## Target Young's modulus: a search among crystals of four elements

We are looking among 13 crystals of four elements for one with a Young's modulus of 136 GPa, give or take 7 GPa. Candidates are calculated one by one with r2SCAN+rVV10 in the unnamed plane-wave code. For each candidate, the formation energy from earlier calculations is listed below.

| candidate | structure | formation energy (eV/atom) |
|---|---|---|
| TiSnPb2O6 | P4mm | -2.130 |
| Si3Ge2SnC6 | P-62m | 0.664 |
| MgCdH4O4 | C2/m | -1.533 |
| LuSc3Au4Sn4 | P-43m | -0.873 |
| LaLuZr2O7 | Imma | -3.806 |
| CaZr2PbO6 | Cmmm | -3.149 |
| La2MnCdO6 | R-3 | -2.849 |
| Ba2TaAlO6 | Fm-3m | -3.380 |
| Li2MnCoP2 | P-4m2 | -0.620 |
| HfAl2SnO6 | P4/mmm | -2.734 |
| MgZnGe2O6 | R3 | -2.119 |
| Sr2HfGeO6 | Fm-3m | -3.157 |
| MgHf2ZnO6 | R3 | -3.168 |

Within crystals of four elements, the Young's modulus is mostly lower when the formation energy is higher, based on earlier results. We lean on that here.

We start with MgHf2ZnO6. Its Young's modulus is 181 GPa. Too high. Next is TiSnPb2O6, whose formation energy is higher at -2.130 eV/atom, and it gives 167 GPa. Linear estimate from the last two results: a formation energy of about 0.168 eV/atom. Among the candidates left, Si3Ge2SnC6 is closest (0.664 eV/atom) and gives 121 GPa. A linear estimate from the last two points lands at about -0.247 eV/atom for formation energy. The closest remaining candidate is Li2MnCoP2 (-0.620 eV/atom), which gives 134 GPa. That matches the target of 136 GPa, and the search ends with this crystal.